Among 11 crystals of space group P4/mmm, which has a maximum zone-centre phonon frequency without LO shift of 203 cm⁻¹? We accept a deviation of 20 cm⁻¹. The maximum zone-centre phonon frequency without LO shift comes from LDA calculations in SIESTA, one candidate at a time. We already have the mean atomic mass for all candidates. The table lists it.

```
candidate  mean atomic mass (u)
MgPbS2                     73.9
CaCuO2                     33.9
Al2NiCu                    44.1
LiInO                      45.9
Mg2ZnCdO4                  36.3
SrAgO2                     56.9
Fe2CoPd                    69.3
ZnGa                       67.6
Al2CoCu                    44.1
Mn2FeNi                    56.1
AgAu                      152.4
```

Among crystals of space group P4/mmm, those with a higher mean atomic mass mostly have a lower maximum zone-centre phonon frequency without LO shift, according to earlier results. The search follows this.

The first calculation, for CaCuO2, gives a maximum zone-centre phonon frequency without LO shift of 641 cm⁻¹.

The result exceeds the target, so a higher mean atomic mass is needed. AgAu has 152.4 u and gives 192 cm⁻¹.

The target was 203 cm⁻¹, and this crystal meets it. We stop after two runs.